The task is to find the strain along [11-20] under uniaxial stress at which the band gap of InGaZnO4 (R3m) reaches 8.472 eV, within 0.004 eV. Calculations with LC-ωPBE in the unnamed plane-wave code answer this. Calculations are available only at -4.5, -3, -1.5 and 0 %.

A first calculation at -3 % yields 8.421 eV.

The value so far is below the target. The direction of change is not yet known. A second run at -4.5 % gives 8.390 eV.

The straight line through the last two points gives -0.5 %. The nearest possible setting is 0 %. There the value is 8.471 eV.

This value is close enough to the target. The search is complete.